Screening crystals of space group P4/mmm for a target effective electron mass

Which of 10 crystals of space group P4/mmm has an effective electron mass within 0.009 mₑ of 0.494 mₑ? Candidates are calculated one by one with PBE in VASP 6.6.1.

Earlier calculations provide the band gap of all candidates. They are collected in the table below.

```
candidate	band gap (eV)
Ba2InAgO4	1.201
Cs2CdPbBr5Cl	1.455
BaCdF4	3.803
CsScNb2O7	1.091
Sr2InAgO4	1.148
Ca2InAgO4	1.291
BaCaHf2O6	3.601
Cs2SrPbCl6	2.803
Ba3MgP2O	0.569
KZr2BiO6	2.012
```

To steer the search, the trend from earlier results for crystals of space group P4/mmm is used. Where the band gap is larger, the effective electron mass is mostly larger as well. Starting with Cs2CdPbBr5Cl, the result is 0.321 mₑ. Since the value is below the target, a crystal with a larger band gap is chosen next. This is BaCaHf2O6 (3.601 eV), which gives 0.489 mₑ. With this result the target of 0.494 mₑ is met, and the search stops after two runs.